Which of the 11 crystals that contain indium reaches an estimated Vickers hardness of 4.73 GPa, within 0.10 GPa, follows from calculations with PET-OMat-S in UPET 0.3.1, run for one candidate at a time. The following table gives the formation energy of each candidate from earlier calculations.

| candidate | structure | formation energy (eV/atom) |
|---|---|---|
| In7As2P3N2 | Imm2 | -0.04 |
| AlGaIn4As3P3 | Cm | -0.28 |
| GaIn4As5 | Imm2 | -0.25 |
| AlGa3In4As4P4 | P1 | -0.30 |
| Ga2In2SbAs3 | Pm | -0.22 |
| In4B4Sb5As3 | Pmm2 | 0.32 |
| In5As2P3 | R3m | -0.22 |
| Al5InP6 | Cm | -0.55 |
| In4SbAsP2 | Cm | -0.17 |
| Al2InAsP2 | I-4m2 | -0.44 |
| AlGaInN3 | P2_1 | -0.64 |

The search relies on a trend from earlier results for crystals that contain indium: where the formation energy is higher, the estimated Vickers hardness is mostly lower.

The search starts with Al2InAsP2, whose estimated Vickers hardness comes out at 5.79 GPa. That is too high, so the next candidate has a higher formation energy: AlGa3In4As4P4, with a formation energy of -0.30 eV/atom. It gives 5.17 GPa. The value is too high, so GaIn4As5, with a higher formation energy of -0.25 eV/atom, comes next and gives 4.06 GPa. That is too low, so the next candidate has a lower formation energy: AlGaIn4As3P3, with a formation energy of -0.28 eV/atom. It gives 4.67 GPa. The search ends here, after four runs, with this crystal as the answer.